### Tuning the work function of YSb (rock salt) by thickness of a film with (001) faces

For YSb (rock salt), at which thickness of a film with (001) faces does the work function come to 3.917 eV within 0.008 eV? This is settled by PBE calculations in SIESTA. These runs used structures relaxed previously with PBEsol. Worth bearing in mind that runs are limited to 9.2, 12.2, 15.3 and 18.3 Å.

The first run, at 18.3 Å, gives 3.964 eV. As the opening run used the end-most setting and the result was too high, the search can only go one way from here. 12.2 Å gave 3.921 eV. That is near enough to 3.917 eV. Search finished after two runs.